This search looks for the strain along [0001] under uniaxial stress that brings the minimum direct gap of Al2In3P5 (R3m) to 1.039 eV within 0.010 eV. All runs use LDA in PySCF. As input, the calculations used structures previously relaxed with PBEsol. At present, the calculations can be carried out at 0, +0.8, +1.6 and +2.4 % only.

Starting at +0.8 %, the calculation gives 0.976 eV. That is too low, and one run does not show which way to go, so a second run follows at +1.6 %. It gives 0.907 eV. Using a straight line through the two latest results gives about +0.07 %, and the run at 0 %, the nearest setting, gives 1.038 eV. Being within the tolerance, this result concludes the search.